A search by density among crystals of space group P-3m1 that contain molybdenum

The task: among 13 crystals of space group P-3m1 that contain molybdenum, find a crystal with a density of 11.329 g/cm³, within 0.200 g/cm³. VASP with r2SCAN calculates one candidate after another. For every candidate, we already know the mean atomic mass, listed here:

| candidate | mean atomic mass (u) |
|---|---|
| TiMoN2 | 42.96 |
| WMo2N3 | 69.63 |
| Rh3Mo2 | 100.13 |
| TaMoN2 | 76.23 |
| Hf3Mo3C2N4 | 75.28 |
| NbMoN2 | 54.22 |
| Hf4Mo2CN5 | 82.33 |
| HfMoC2 | 74.62 |
| AlMo4P2C | 60.59 |
| Ti3Al2Mo3C4 | 44.45 |
| WMo3N4 | 65.96 |
| VMoN2 | 43.73 |
| NiMo2 | 83.53 |

The choice follows a trend from earlier results for crystals of space group P-3m1 that contain molybdenum: those with a higher mean atomic mass mostly have a higher density. The first candidate, AlMo4P2C, gives 7.123 g/cm³. The value falls short, so the search moves to a higher mean atomic mass. NiMo2, at 83.53 u, returns 9.783 g/cm³. A linear estimate from the last two results points to a mean atomic mass near 96.86 u. The closest remaining candidate is Rh3Mo2 (100.13 u), which yields 11.350 g/cm³. With this result, the search has found the crystal it needs.